Lattice parameter a of MgTiNi2Sb2 (I-42d) as a function of share of Sb replaced by Te

This section determines the share of Sb replaced by Te for which the lattice parameter a of MgTiNi2Sb2 (I-42d) is 5.9254 Å within 0.0005 Å. All runs use PBEsol in the unnamed code. Runs are available at 0, 6.25, 12.5 and 25 % and at no intermediate or further settings.

At 6.25 %, the first calculation gives 5.9242 Å. Because the value is too low and one point does not give the direction, the next run is at 25 %. The result is 5.9297 Å.

A linear estimate based on the last two runs gives 10.3 %. This is rounded to the nearest available setting, 12.5 %, which gives 5.9257 Å. Since this is close enough to 5.9254 Å, the search is complete.